At which biaxial strain in the (001) plane does the minimum direct gap of GeSnO2 (P4/nmm) come to 1.93 eV, within 0.01 eV? This is answered by rev-vdW-DF2 calculations carried out in VASP 6.6.1. Calculations can be carried out only at -0.8, 0, +0.8 and +1.6 %.

The calculation at 0 % yields 1.97 eV. The value is too high. To find which way to go, a run at +0.8 % is made, giving 1.93 eV. The target of 1.93 eV is thus met within the tolerance, and the search is concluded after two runs.